We look for the biaxial strain in the (001) plane that brings the Fermi velocity of TiH2 (fluorite) to 2.135 ×10⁵ m/s within 0.050 ×10⁵ m/s, using r2SCAN in the unnamed plane-wave code. Only -4.5, -3, -1.5 and 0 % are available as settings for the runs.

The search begins at 0 %, which gives 1.975 ×10⁵ m/s.

The run at the extreme setting returns a value below the target. This leaves settings on one side only, and the next candidate there is -3 %. It yields 2.843 ×10⁵ m/s.

The target lies between the results at -3 % and 0 %, so we run at -1.5 %, between them. It gives 2.236 ×10⁵ m/s.

We find no setting that satisfies the tolerance. The target 2.135 ×10⁵ m/s falls between the results of the adjacent settings -1.5 % and 0 %. The nearer one is -1.5 %, at 2.236 ×10⁵ m/s, and a straight line through both results crosses the target at about -0.9 %.